The aim is to find the pressure at which CeIr5 (P6/mmm) has a density of 18.39 g/cm³, to within 0.06 g/cm³. Calculations use r2SCAN in the unnamed code. Runs are possible only at 0, 5, 10, 15 and 20 GPa, so the answer is limited to these settings.

The search begins at 10 GPa, which gives 18.23 g/cm³. So far the result is too low. It is known that pressure raises the density. This points to 15 GPa as the next setting, which yields 18.53 g/cm³. Between the neighbouring settings 10 GPa and 15 GPa, the result passes 18.39 g/cm³, but neither setting lands within the tolerance. The best available is 15 GPa, which gives 18.53 g/cm³. Interpolating linearly between the two results gives an estimate of about 12.7 GPa.